Among 8 crystals of space group I2_12_12_1, we look for one with a minimum direct gap within 0.09 eV of 1.32 eV. Calculations with PBEsol in VASP are run for one candidate at a time. The table below lists the mean nearest-neighbour distance of every candidate, taken from earlier calculations.

```
candidate	mean nearest-neighbour distance (Å)
CaSiAsP	2.425
MgSnSbP	2.617
PNO	1.580
AlCuTeS	2.373
TiSeS	2.303
SbNO	1.954
AsNO	1.761
AlGaAsN	2.072
```

Among crystals of space group I2_12_12_1, a larger mean nearest-neighbour distance mostly goes with a smaller minimum direct gap, according to earlier results. We use this to choose the next candidate. Our first choice is AlCuTeS, and its minimum direct gap is 0.71 eV. This is too low, so the next candidate should have a smaller mean nearest-neighbour distance: AlGaAsN, with 2.072 Å. It gives 1.32 eV. This crystal meets the target of 1.32 eV within the tolerance, so it is the one we wanted.